Using PBE in VASP, we search for the strain along [010] under uniaxial stress at which the density of HfTa2C3 (C2/m) equals 13.53 g/cm³ within 0.02 g/cm³. At present, runs can be done only at -3, -1.5, 0, +1.5 and +3 %.

The first result, at −3 %, is 13.98 g/cm³. It is known that stretching a crystal usually lowers its density. With the value too high, the next setting is −1.5 %, and it gives 13.86 g/cm³.

A linear estimate from the last two runs puts the target near +2.6 %. We run at +3 %, the closest available setting, and get 13.53 g/cm³. That lies within tolerance of the target of 13.53 g/cm³. The search ends after three runs.